**Tuning the in-plane stress of AuSn (NiAs type) through the biaxial strain in the (0001) plane**

For AuSn (NiAs type), the goal is an in-plane stress of 3.473 GPa, with a tolerance of 0.300 GPa. The setting to vary is the biaxial strain in the (0001) plane, and each run is a PBEsol+D3(BJ) calculation in GPAW 26.7.0. The available runs cover -2, -1, +1 and +2 % and nothing in between.

Starting from −1 %, the calculation gives −1.807 GPa.

So far the result is too low, and more stretching needs more tensile stress. That points the search toward +2 %, where the value becomes 3.399 GPa. The value meets the target of 3.473 GPa within the tolerance. The search is complete after two runs.